We want to know the biaxial strain in the (100) plane for which the volume per atom of AlSb (Pmmn) comes to 23.208 Å³ within 0.040 Å³. Calculations with PBEsol, carried out in SIESTA 5.4.2, will tell us. Keep in mind that runs are available only at -1.6, -0.8, 0, +0.8 and +1.6 %, so the answer has to be one of these values.

We begin with a run at -0.8 %, which gives 23.028 Å³. Our current result is too low, and we know that stretching a crystal usually gives it more volume. This tells us which side of the range to search, and the next run, with +0.8 %, gives 23.423 Å³. A linear estimate from the last two runs puts the target at roughly -0.07 %. The nearest setting available is 0 %, which gives 23.231 Å³. That is close enough to the target of 23.208 Å³, and the search stops after three runs.